# Biaxial strain in the (001) plane required for a target density in GaIn3P4 (Cm)

Goal: a density of 4.55 g/cm³ for GaIn3P4 (Cm), within 0.01 g/cm³, set by biaxial strain in the (001) plane. All runs are PET-OMat-S calculations in UPET. The available settings are limited to -1.5, -0.75, 0, +0.75 and +1.5 %. No other values can be run.

A first calculation at 0 % yields 4.47 g/cm³. The current value is too low, and stretching a crystal usually lowers its density. The search therefore moves to -0.75 %. The result there is 4.51 g/cm³. A straight-line estimate gives about -1.50 %. The nearest setting, -1.5 %, yields 4.55 g/cm³. This is close enough to 4.55 g/cm³. The search is complete.